This search goes through 12 crystals that contain magnesium to find an effective hole mass of 0.48 mₑ, within 0.05 mₑ. One candidate is calculated at a time, using LDA in GPAW. Previous calculations provide the band gap for all candidates:

```
candidate    structure  band gap (eV)
MgZnSn2O6           R3          2.184
MgZn2Te3          P3m1          1.366
MgZnCd2Te4        P3m1          0.990
MgSn2Br6         P-31m          1.498
Ba2Mg4BiAs3         Cm          0.570
Mg3HgS4          P-4m2          1.811
MgHgS2           P-4m2          1.101
Mg4ZnHgO6        P-3m1          1.287
Mg2PtO4           Imma          1.036
Mg3Zn2Cd3S8         Pm          1.792
Mg4Si3GeN8          P1          3.948
Mg2PI             R-3m          0.746
```

For crystals that contain magnesium, earlier results show that the effective hole mass is mostly larger where the band gap is larger. This helps in choosing which candidate to try.

1. The first candidate is Ba2Mg4BiAs3. Its effective hole mass comes out as 0.21 mₑ.
2. Too low. The search moves to a larger band gap and takes MgZnCd2Te4 (0.990 eV). Its result is 0.22 mₑ.
3. The result is below the target. A crystal with a larger band gap is next, MgZn2Te3 at 1.366 eV, and it gives 0.23 mₑ.
4. Since the value is too low, Mg3Zn2Cd3S8 is chosen next for its larger band gap, 1.792 eV. It gives 0.47 mₑ.

The result meets the target value 0.48 mₑ. This crystal is the one sought, found after four runs.